Finding the pressure that gives YCoIr4 (Cmmm) the wanted mean nearest-neighbour distance

The mean nearest-neighbour distance of YCoIr4 (Cmmm) should come to 2.5621 Å, within 0.0010 Å. I searched for the pressure that does this, using PBEsol in VASP. We can only run it at 0, 2.5, 5 and 10 GPa.

The first run, at 0 GPa, gave 2.5692 Å. The value so far is too high. We know that pressure usually brings the atoms closer together. So I tried 5 GPa next. It gives 2.5543 Å. From the last two runs, a linear estimate gives roughly 2.4 GPa. So I ran 2.5 GPa, the nearest setting. That gave 2.5616 Å. This lies within the tolerance of the target. The search took three runs.